**Finding a target effective hole mass among crystals that contain zirconium**

Which of 10 crystals that contain zirconium has an effective hole mass of 0.33 mₑ, within 0.08 mₑ? I calculated the effective hole mass with r2SCAN in Quantum ESPRESSO, one candidate at a time. For the structures I relied on a prior relaxation with PBE.

The following table shows, for every candidate, the band gap known from earlier calculations.

```
candidate	band gap (eV)
ZrHfTi2S8 (Cmm2)	0.337
ZrTiS4 (P4/nbm)	0.562
ZrTi3O8 (P1)	3.112
ZrHfSi2O8 (Cmm2)	3.338
ZrSO (P4/nmm)	1.202
Y4ZrHfO10 (Amm2)	4.720
ZrHf3O8 (P1)	4.215
ZrHfTi2O8 (Cmm2)	2.781
Zr3HfS8 (P-4m2)	1.194
ZrSiC2 (Cm)	0.466
```

For crystals that contain zirconium, earlier results indicate that a larger band gap mostly goes with a larger effective hole mass, and I chose the candidates with this in mind. I started with Y4ZrHfO10, which gives 1.71 mₑ. Since the result is too high, the next candidate has a smaller band gap. I chose ZrHfTi2O8 (2.781 eV), which gives 2.49 mₑ. The result for ZrHfTi2O8 moved away from the target, against the rule of thumb, so the band gap is not all that counts. I continue the search. Since the result is too high, the next candidate has a smaller band gap. I chose ZrHfTi2S8 (0.337 eV), which gives 0.32 mₑ. This is the crystal sought, with a value that matches 0.33 mₑ within the tolerance.